**Ga8Se7S (P3m1): setting the lattice parameter c by means of pressure**

This section describes a search for the pressure that brings the lattice parameter c of Ga8Se7S (P3m1) to 31.2906 Å, within 0.0400 Å. All runs use PBE+D3(BJ) in GPAW 26.7.0. Calculations are available only at the following settings: 0, 0.5, 1 and 1.5 GPa.

The search begins at 1.5 GPa, where the result is 30.7872 Å. With the value too low, the relation that pressure usually shortens the lattice parameters determines the side on which to continue. The run at 0.5 GPa returns 31.2769 Å. This is sufficiently close to 31.2906 Å, and the search concludes at this point.